Finding a crystal with a chosen Drude plasma energy among crystals of space group Pmmn

We want a crystal with a Drude plasma energy of 5.986 eV, give or take 0.200 eV, from a set of 9 crystals of space group Pmmn. Each candidate gets its own PBEsol calculation in VASP 6.6.1.

We have the volume per atom for all candidates from earlier calculations. They are listed here.

\begin{tabular}{lr}
\hline
candidate & volume per atom (Å³) \\
\hline
RhIr & 13.775 \\
AgAu & 16.780 \\
CuIr & 13.046 \\
NiPt & 12.928 \\
RuB2 & 8.845 \\
AgPd & 15.527 \\
CuAg & 14.192 \\
RuC2 & 9.227 \\
PdIr & 14.254 \\
\hline
\end{tabular}

Earlier results for crystals of space group Pmmn show that those with a larger volume per atom mostly have a higher Drude plasma energy. We use this to choose the next candidate.

For CuAg, the first candidate, the calculation gives 8.655 eV. Since the result is too high, we turn to RuC2, which has a smaller volume per atom (9.227 Å³). It gives 4.591 eV. Since the result is too low, we turn to NiPt, which has a larger volume per atom (12.928 Å³). It gives 6.094 eV. This is the crystal we were looking for, so the search stops here.